The aim is to find the strain along [11-20] under uniaxial stress at which the density of Hf3CrMo2N6 (P3m1) reaches 11.147 g/cm³ within 0.010 g/cm³. Each run uses SevenNet-l3i5 in SevenNet 0.13.0. Only the settings -2, -1, 0, +1 and +2 % are available for calculation.

Run 1 is at 0 % and gives 11.034 g/cm³. The last result was too low. The relevant physical fact is that stretching a crystal usually lowers its density. Accordingly, −1 % was chosen next. This run gave 11.089 g/cm³. From a straight line through the last two results, the target lies at about −2.1 %. The next run is at −2 % and gives 11.147 g/cm³. This result matches the target of 11.147 g/cm³ within the tolerance. The search ends here, after three runs.